Selection among crystals of space group Pm by maximum zone-centre phonon frequency without LO shift

The aim is to identify which of 10 crystals of space group Pm has a maximum zone-centre phonon frequency without LO shift of 340.55 cm⁻¹, within 30.00 cm⁻¹. The maximum zone-centre phonon frequency without LO shift is calculated for one candidate at a time, using PBE in the unnamed plane-wave code.

The following table gives the bulk modulus of each candidate, taken from previous calculations.

```
candidate   bulk modulus (GPa)
Mg2ZnCdTe4                  36
Al3SbAs2                    60
Hf5GeN8                    121
Al4Ni3Pt                   154
La2YAlO6                    90
HfSi4GeN8                  193
Ni3PtGe4                   135
Ge5SnN8                    143
Mg2ZnCdSe4                  47
Mg2ZnCdS4                   57
```

Among crystals of space group Pm, a higher bulk modulus has mostly been found together with a higher maximum zone-centre phonon frequency without LO shift in earlier results, and the search is directed accordingly.

Hf5GeN8 is taken as the first candidate. The calculated maximum zone-centre phonon frequency without LO shift is 851.95 cm⁻¹.

Being above the target, this result points to a crystal with a lower bulk modulus. Mg2ZnCdTe4, whose bulk modulus is 36 GPa, gives 250.98 cm⁻¹.

The straight line through the two latest results reaches the target at a bulk modulus near 49 GPa. Mg2ZnCdSe4, whose bulk modulus of 47 GPa is the closest among those left, gives 279.57 cm⁻¹.

A linear estimate from the two most recent results puts the target near a bulk modulus of 70 GPa. The nearest remaining candidate is Al3SbAs2 (60 GPa), which yields 359.82 cm⁻¹.

This crystal meets the criterion, and no further candidates need to be examined.